For TiSiC2 (P3m1), we search for the biaxial strain in the (0001) plane that gives a strain normal to the plane of 2.620 % within 0.300 %. The runs use LDA in GPAW. Calculations are available only at -2, -1, +1 and +2 %.

A first run at +2 % yields −3.203 %. So far the value is too low. The next setting is +1 %, chosen because a crystal that is stretched in a plane usually gets thinner across it. It gives −1.585 %. A linear estimate from the last two runs gives about −1.6 %. We run at −2 %, the closest setting, and obtain 2.813 %. It matches the target of 2.620 % within the tolerance. No further runs are needed.